To find the pressure that brings the lattice parameter c of TaWMo2Si4Ge4 (Imm2) to 8.05 Å, within a tolerance of 0.01 Å, a sequence of MACE-MPA-0 calculations was run with MACE 0.3.16. Calculations are available only at 0, 5, 10 and 20 GPa, so the answer has to be drawn from these settings.

The opening run is made at 0 GPa and returns 8.12 Å. The result so far was too high, and since pressure usually shortens the lattice parameters, the next run used 10 GPa, which gave 8.00 Å. A linear estimate based on the two latest runs gives roughly 5.8 GPa, and the calculation at the closest available setting, 5 GPa, returns 8.05 Å. As this result falls within the tolerance around the target of 8.05 Å, the search stopped at this point.